# Finding the strain along [111] under uniaxial stress that sets the lattice thermal conductivity at 300 K of BeS (zinc blende)

The task is to find the strain along [111] under uniaxial stress at which BeS (zinc blende) has a lattice thermal conductivity at 300 K of 151 W/(m K), within 1 W/(m K). Each trial is a PET-MAD-S 1.6 calculation in UPET. It should be borne in mind that the computations are limited to 0, +0.8, +1.6 and +2.4 %.

A first calculation at 0 % yields 162 W/(m K). The opening run, at an extreme setting, gave too high a value. That leaves settings on a single side. Next is +1.6 %, with a result of 144 W/(m K).

The straight line through the last pair of points crosses the target at about +0.98 %, so the next run is at +0.8 %, the nearest setting. It yields 151 W/(m K). That result is close enough to the target of 151 W/(m K), and the search ends after three runs.